Calculations with PBE+rVV10L in VASP 6.6.1 are made one candidate at a time to find which of 9 crystals that contain iron has a formation energy of 0.47 eV/atom, within 0.01 eV/atom. For each candidate, the mean nearest-neighbour distance from previous calculations is given in the table below.

| candidate | mean nearest-neighbour distance (Å) |
|---|---|
| Mn2FePt (P4/mmm) | 2.53 |
| ZnCrAlFe (P4mm) | 2.56 |
| ZnCrGaFe (P4mm) | 2.57 |
| Ca2FeCuO4 (P4/mmm) | 2.07 |
| Mn2FeNi (P4/mmm) | 2.46 |
| ZnCrTlFe (P4mm) | 2.66 |
| Fe6NiPt (P4/mmm) | 2.50 |
| ZnCrInFe (P4mm) | 2.65 |
| Mn2FeCo (P4/mmm) | 2.44 |

As a guide, earlier data on crystals that contain iron show that the formation energy is mostly higher for those whose mean nearest-neighbour distance is larger.

1. Candidate 1 is Ca2FeCuO4, and the result is -1.96 eV/atom.
2. Since the value falls short of the target, a crystal with a larger mean nearest-neighbour distance is chosen next. This is ZnCrTlFe, at 2.66 Å, which gives 0.47 eV/atom.

The search ends here, since this crystal meets the target within the tolerance.